Finding the right biaxial strain in the (010) plane for a chosen volume per atom in Si4Ge5Sn (Cm)

At which biaxial strain in the (010) plane does the volume per atom of Si4Ge5Sn (Cm) reach 23.961 Å³, to within 0.070 Å³? Calculations with PBE in CP2K 2026.2 can answer that. The search is confined to 0, +1.2, +2.4 and +3.6 %, as these are the only settings at which runs can be made.

Starting at 0 %, the calculation gives 23.520 Å³. It is well established that stretching a crystal usually gives it more volume. Given that the current value is too low, +2.4 % is the natural next choice, and it yields 24.427 Å³.

By a linear estimate from the last two runs, the target lies near +1.2 %. The run at +1.2 %, the nearest setting available, gives 23.973 Å³. Close enough: the search is complete.